Aim: among 9 crystals that contain oxygen, find one with an effective electron mass of 0.31 mₑ, within 0.02 mₑ. Candidates are calculated one by one with LAK in VASP 6.6.1. Before these calculations, the crystal structures had been relaxed with HSE06.

The band gap of every candidate is known from earlier calculations and listed below.

| candidate | structure | band gap (eV) |
|---|---|---|
| Nb2O5 | C2/m | 2.92 |
| LiTaO3 | R3c | 4.54 |
| HfCd4SiO8 | P2/m | 1.94 |
| Sc2InCu3O6 | C2/m | 2.27 |
| AlCdNO | Pmc2_1 | 1.42 |
| WO3 | P6/mmm | 1.20 |
| AlHgNO | Pmma | 2.37 |
| GeO2 | I-42d | 4.66 |
| Cd4SiSnO8 | P2/m | 1.47 |

For crystals that contain oxygen, earlier results suggest that the effective electron mass is mostly larger where the band gap is larger, so the choice follows the band gap. First candidate: Sc2InCu3O6, with an effective electron mass of 0.75 mₑ. The result is too high. Next comes WO3, whose band gap is smaller (1.20 eV). It gives 0.31 mₑ. This is the crystal that was wanted, and the search ends.